Search among crystals that contain gallium for a given band gap

Question: which of the 9 crystals that contain gallium has a band gap of 3.733 eV, within 0.100 eV? The band gap is calculated with GLLB-SC in GPAW 26.7.0, one candidate at a time. Structural relaxation was done separately, with PBE. The mean atomic mass of each candidate is already known:

```
candidate            mean atomic mass (u)
Ga7InAs7P (Cm)                       72.4
ScGa2BP4 (Pm)                        39.9
YAl2GaN4 (P3m1)                      33.6
Ga2In2AsP3 (Amm2)                    67.1
Li2AlGaO4 (C2/m)                     21.8
GaAlN2 (R3m)                         31.2
AlGa2N3 (P3m1)                       34.7
GaBSbP (I2_12_12_1)                  58.3
GaAlN2 (Pmm2)                        31.2
```

In earlier results for crystals that contain gallium, the band gap is mostly smaller where the mean atomic mass is higher. This is used to select among the candidates.

First candidate: GaBSbP, with a band gap of 0.292 eV.

Too low. Next candidate, lower in mean atomic mass: GaAlN2 (R3m) (31.2 u), with 4.101 eV.

A straight line through the last two results puts the target at a mean atomic mass of about 33.8 u. Nearest among those left: YAl2GaN4 (33.6 u), which gives 3.672 eV.

The target is 3.733 eV, and this crystal meets it. Total: three runs.